The question here is simple: which biaxial strain in the (001) plane gives Ge2TeS (Pm) a maximum zone-centre phonon frequency without LO shift of 247.39 cm⁻¹, to within 0.80 cm⁻¹? We answer it step by step with PBE calculations in GPAW. Only the following settings are available for the runs: -1.6, -0.8, 0, +0.8 and +1.6 %.

The first run, at 0 %, gives 256.28 cm⁻¹. Since the result is too high and one point tells us nothing about the direction, we add a run at -0.8 %. This gives 252.21 cm⁻¹. A straight line through the last two runs reaches the target at about -1.75 %. The nearest setting available is -1.6 %, which gives 247.78 cm⁻¹. This is within the tolerance, so the search ends here.

To sum up, the following table gathers the runs described so far, listed in the order in which they were done.

```
strain (%),"max. phonon at Γ, no LO shift (cm⁻¹)"
0,256.28
-0.8,252.21
-1.6,247.78
```